We looked for a crystal with a density of 9.17 g/cm³, give or take 0.40 g/cm³, among 16 crystals of two elements. Candidates were calculated one by one with PET-OMat-S in UPET 0.3.1. For each candidate, the mean atomic mass is already available:

| candidate | mean atomic mass (u) |
|---|---|
| ZrMn2 (P6_3/mmc) | 67 |
| Ir3O4 (Fd-3m) | 92 |
| TmHg (CsCl type) | 185 |
| Si2Sn (antifluorite) | 58 |
| Ru3W (P6_3/mmc) | 122 |
| Mn2Cu3 (C2/m) | 60 |
| Si3Sn2 (R-3m) | 64 |
| In3Ag5 (Amm2) | 110 |
| CoAg (R-3m) | 83 |
| PtRu11 (Pmm2) | 109 |
| Ge2Sn3 (R-3m) | 100 |
| In3Sn (I4/mmm) | 116 |
| SiO2 (C222_1) | 20 |
| In2Se3 (Cc) | 93 |
| FeTe (NiAs type) | 92 |
| MnGe2 (I4/mcm) | 67 |

The choice is guided by earlier results for crystals of two elements, where the density is mostly higher when the mean atomic mass is higher. The search begins with Ir3O4, at 12.38 g/cm³. That is too high, so next comes a crystal with a lower mean atomic mass: Si2Sn, at 58 u. It gives 4.05 g/cm³. A linear estimate from the last two results points to a mean atomic mass of about 79 u. The closest remaining candidate is CoAg, at 83 u, and it gives 9.55 g/cm³. That fits, so the search stops with this crystal.